Finding the biaxial strain in the (001) plane at which the mean nearest-neighbour distance of SrTiO3 (cubic perovskite) is 2.122 Å, within 0.001 Å, took several PBEsol calculations in the unnamed plane-wave code, which I describe below. The settings open to us are 0, +1.5, +3 and +4.5 %, and no other values can be run.

The first setting was +1.5 %, with a result of 2.114 Å. The value so far was too low, and since stretching a crystal usually moves its atoms apart, the next setting had to lie on the side that corrects this. I chose +4.5 %, which gave 2.130 Å. A linear estimate from the last two runs gives roughly +3.0 %, and since +3 % is the nearest available setting, I ran that and obtained 2.122 Å. Since this lies within the tolerance, the search was complete after three runs.